Choosing the biaxial strain in the (001) plane for a set mean nearest-neighbour distance in Fe3C2 (I4/mmm)

The question is which biaxial strain in the (001) plane brings the mean nearest-neighbour distance of Fe3C2 (I4/mmm) to 1.891 Å within 0.001 Å. It is answered by runs with PBE in VASP. Runs are possible only at 0, +0.5, +1 and +1.5 %.

The first run, at +1 %, gives 1.882 Å. The result lies below the target. The direction is not yet known from a single run. A second run at +0.5 % gives 1.887 Å. A straight line through the last two runs reaches the target near +0.10 %. The nearest available setting is 0 %, which gives 1.891 Å. This is within the tolerance. The search ends.